Among 11 crystals that contain lithium, we look for one with a volume per atom of 12.1 Å³ ± 0.9 Å³. Candidates are calculated one by one with PBE in CP2K.

The mean atomic mass of each candidate is already known:

| candidate | structure | mean atomic mass (u) |
|---|---|---|
| NaLiO | half-Heusler | 15.3 |
| Li2GaPt | F-43m | 69.7 |
| LiVO3 | C2/c | 21.2 |
| LiInSe | P4/mmm | 66.9 |
| LiInS | P4/mmm | 51.3 |
| LiMnAsO4 | I-4 | 28.7 |
| LiHg2Si2 | P4/mbm | 92.9 |
| SrLi3ScTe4 | P-43m | 73.8 |
| Li2CO3 | C2/m | 12.3 |
| LiI | wurtzite | 66.9 |
| SrLiP | P-62m | 41.8 |

Earlier results for crystals that contain lithium show that those with a higher mean atomic mass mostly have a larger volume per atom. This guides the choice.

1. We begin with Li2GaPt. Its volume per atom comes out as 14.0 Å³.
2. To bring the value down, the next choice has a lower mean atomic mass: LiI, with 66.9 u, giving 33.6 Å³.
3. LiI goes against the rule of thumb, since its result lies further from the target. The mean atomic mass alone does not decide the outcome. Since the value exceeds the target, we pick Li2CO3, with a lower mean atomic mass of 12.3 u. Its result is 9.5 Å³.
4. Drawing a straight line through the last two points gives a mean atomic mass of about 18.2 u for the target. NaLiO, with 15.3 u, is the nearest remaining candidate and gives 12.0 Å³.

That matches the target of 12.1 Å³, and the search among the crystals stops here.